We calculate the volume per atom of 11 crystals of three elements with PBE+D3(BJ) in VASP, one candidate at a time, until one comes within 0.6 Å³ of 13.6 Å³. The table below lists the mean atomic mass of each candidate, which is already known.

| candidate | mean atomic mass (u) |
|---|---|
| BaTiO3 (Amm2) | 46.64 |
| H6C2O (P1) | 5.12 |
| CsSnI3 (cubic perovskite) | 126.46 |
| Al2H2Cl (P3m1) | 18.29 |
| YAlRh (Pnma) | 72.93 |
| P2Se2O (P-6m2) | 47.18 |
| CaLiF3 (cubic perovskite) | 20.80 |
| CrSBr (Pmmn) | 54.65 |
| TiZnO3 (R-3) | 32.25 |
| BaZrS3 (Pnma) | 64.95 |
| Hf5Se8S2 (Cm) | 105.89 |

Among crystals of three elements, a higher mean atomic mass has mostly gone with a larger volume per atom in earlier results, and the search uses this to choose candidates.

For CaLiF3, the first candidate, we get 10.3 Å³. We need to go up, so we try TiZnO3, whose mean atomic mass of 32.25 u is higher. The calculation gives 10.4 Å³. Too low, so we pick a candidate with a higher mean atomic mass. BaTiO3 has 46.64 u and gives 13.1 Å³. That matches 13.6 Å³ within the tolerance, so this crystal is the one, found after three runs.